We sought to identify which of 15 crystals that contain iron has a volume per atom of 11.69 Å³, to within 0.30 Å³, by calculating the volume per atom of one candidate at a time with PBE+U in VASP.

The mean atomic mass of every candidate is known in advance and is given in the following table.

```
candidate              mean atomic mass (u)
Cs2Fe3AgF12 (C2/m)                    42.73
Li3MnFe3O8 (R-3m)                     24.75
Nb2Fe2Ni2O9 (P-3c1)                   37.26
Sr5Fe2WO10 (I4/mmm)                   49.65
Zn3Fe4Co5O16 (P-4m2)                  34.65
FeHgF5 (C2/c)                         50.20
NaTi3FeO8 (Cm)                        26.96
Ca3FeNiO6 (R-3c)                      30.07
Mn2FeSO7 (Cm)                         28.16
Fe2Pd3Ge4O14 (P321)                   41.11
RbKFe2F6 (P4/mmm)                     35.02
FeAg4F7 (F-43m)                       51.69
Eu3FeC3 (P6_3/m)                      78.25
ZnFe2O4 (spinel)                      34.44
Cs3FeCo2F9 (P6_3/mmc)                 49.56
```

Among crystals that contain iron, earlier results show that a higher mean atomic mass generally goes with a larger volume per atom. This trend guided the choice of candidates. The first candidate, FeAg4F7, gave a volume per atom of 18.85 Å³. To lower the value, a candidate with a lower mean atomic mass was selected. Li3MnFe3O8, with 24.75 u, gave 9.94 Å³. A straight line through the last two results places the target at a mean atomic mass of about 30.04 u. Of the remaining candidates, Ca3FeNiO6 (30.07 u) comes closest, and it gave 11.76 Å³. As the value lies within the tolerance, this is the crystal sought, found after three runs.